We are given 9 crystals that contain tin and wish to find one whose density lies within 0.10 g/cm³ of 5.98 g/cm³. The density is computed for a single candidate at a time, with r2SCAN in VASP.

The mean atomic mass of each candidate is already known and is given in the table below.

```
candidate      structure  mean atomic mass (u)
NaSn              P4/mmm                    71
Sn4Te2SeS         P4/mmm                   105
HfSnSe4           P4/mmm                   102
KLiSn4Br10          I422                    82
ZnBeSn2As4           I-4                    76
Cu4Hg2GeSnSe8       Amm2                    92
Si2SnN4             Imma                    33
HfCuSn            P6_3mc                   120
Si2SnC              Fmm2                    47
```

We are guided by earlier results for crystals that contain tin: within this group, a higher mean atomic mass mostly goes with a higher density. We begin with KLiSn4Br10, and its density is found to be 4.39 g/cm³. Too low, so a higher mean atomic mass is wanted. We take Sn4Te2SeS (105 u), which yields 5.95 g/cm³. This is the crystal we were looking for, so the search ends here.